### Searching crystals of three elements for a crystal with a chosen bulk modulus

Which of 13 crystals of three elements has a bulk modulus of 166.88 GPa, within 6.00 GPa? To find out, the bulk modulus is calculated with rSCAN in VASP, one candidate at a time. For every candidate, the formation energy is known from previous calculations, as the following table shows.

\begin{tabular}{lrr}
\hline
candidate & structure & formation energy (eV/atom) \\
\hline
Sn3TeSe2 & P-3m1 & -0.36 \\
Ge4Se3S & Pm-3m & -0.14 \\
TiPtGe & half-Heusler & -0.96 \\
HfPbO3 & cubic perovskite & -2.84 \\
Si4GeSn & I-4m2 & 0.10 \\
Ti3AuC & Pm-3m & -0.74 \\
Al4SbAs3 & P-43m & -0.52 \\
HfSiC2 & P3m1 & -0.20 \\
HfPtGe & half-Heusler & -1.07 \\
HfPtSi & half-Heusler & -1.11 \\
HfNF & half-Heusler & -2.73 \\
YScN2 & P4/mmm & -2.04 \\
Pb2TeS & P4/mmm & -0.50 \\
\hline
\end{tabular}

For crystals of three elements, previous calculations show that those with a higher formation energy usually have a lower bulk modulus, and the search makes use of this trend. The first candidate is HfPtSi, and its bulk modulus comes out at 176.04 GPa. The value lies above the target. A higher formation energy is needed, and TiPtGe, with -0.96 eV/atom, gives 171.06 GPa. The result sits close enough to the target to settle the matter, and the search ends with this crystal after two runs.